This section searches for the biaxial strain in the (0001) plane that brings the volume per atom of Ni2Ge (P6_3/mmc) to 11.93 Å³, to within 0.03 Å³, using PBE calculations in Quantum ESPRESSO. The choice is limited to -2, -1, 0, +1 and +2 %, since these are the only settings at which runs can be made.

At −1 %, the first run yields 11.77 Å³. Here the value is too low, and stretching a crystal usually gives it more volume. This points to +1 % as the next setting, which yields 12.08 Å³. Drawing a straight line through the two latest points puts the target at roughly 0.0 %. At 0 %, the nearest available setting, the result is 11.92 Å³. This is close enough to the target to fall within the tolerance, and the search finishes with three runs.